This search covers 14 crystals of space group P6/mmm. We seek a density of 7.42 g/cm³ within 0.40 g/cm³. Each candidate is calculated in turn with PBE in VASP 6.6.1. We already know the mean atomic mass of all candidates. The table shows it.

```
candidate  mean atomic mass (u)
Be3F2                     13.01
Be3Cd2S                   47.32
Li4HN                      7.13
InSbO2                    67.14
MgCd3Se4                  84.68
TiSe                      63.42
Be2Au                     71.66
Mg7O                      23.27
Ti3B4                     26.69
Ca2HfI                    96.39
La2HfO2                   97.66
RbBi3                    178.10
ZnPb2                    159.93
Ta2Si                    129.99
```

Earlier results for crystals of space group P6/mmm show that a higher mean atomic mass mostly goes with a higher density. This guides the choice. First, RbBi3: the density is 8.44 g/cm³. This is too high, so a crystal with a lower mean atomic mass is next: ZnPb2, with 159.93 u. It gives 9.31 g/cm³. The value for ZnPb2 moved away from the target. Thus mean atomic mass is not the only factor. We go on. Since the value is too high, we try Ta2Si. Its mean atomic mass of 129.99 u is lower. The result is 12.65 g/cm³. For Ta2Si, the value went the wrong way. The mean atomic mass alone does not decide the result. We continue. Since the value is too high, we try TiSe. Its mean atomic mass of 63.42 u is lower. The result is 3.38 g/cm³. A linear estimate from the last two results points to a mean atomic mass near 92.43 u. The closest remaining candidate is Ca2HfI (96.39 u). Its result is 3.60 g/cm³. Since the value is too low, we try La2HfO2. Its mean atomic mass of 97.66 u is higher. The result is 7.23 g/cm³. This crystal is the one sought, and the search stops.